Task: find which of 11 crystals of two elements has an effective hole mass of 0.34 mₑ, within 0.05 mₑ. Effective hole mass is calculated one candidate at a time with vdW-DF-cx in SIESTA 5.4.2. The candidates and their band gaps, from earlier calculations:

| candidate | band gap (eV) |
|---|---|
| ZnO (P4_2/mnm) | 1.0 |
| SrS (rock salt) | 2.4 |
| PbS (rock salt) | 0.4 |
| Se2C (Pnma) | 2.2 |
| ZrS2 (P4_2/nmc) | 0.7 |
| TiO2 (Pbcn) | 2.6 |
| SrO2 (I4/mmm) | 2.8 |
| RbH (rock salt) | 2.9 |
| PbF2 (Pnma) | 4.2 |
| AlN (wurtzite) | 4.2 |
| MgSe (rock salt) | 2.1 |

In earlier results for crystals of two elements, the band gap and the effective hole mass mostly rise together. A candidate with a larger band gap is therefore expected to have a larger effective hole mass. The search starts with PbS: effective hole mass is 0.13 mₑ. The value is too low. ZnO, whose band gap is larger at 1.0 eV, gives 0.45 mₑ. A straight line through the last two results puts the target at a band gap of about 0.8 eV. Closest among those left is ZrS2 (0.7 eV), which gives 0.35 mₑ. ZrS2 meets the target with 0.35 mₑ, after three runs.